The aim was to find the share of Al replaced by Sc that brings the band gap of AlN (wurtzite) to 3.92 eV, within 0.07 eV. The calculations used PBE in VASP 6.6.1. Runs can be performed at 0, 16.7, 50, 83.3 and 100 %, and at no other setting.

A first calculation at 100 % yielded 0.44 eV. At the end of the range, the first run fell short of the target. This leaves only settings on one side as candidates. We therefore turn to 83.3 %. It gives 0.75 eV. The last step went the right way but not far enough, so the next run was at 16.7 %, further on. It gave 3.88 eV. This meets the tolerance. In total, the search required three runs.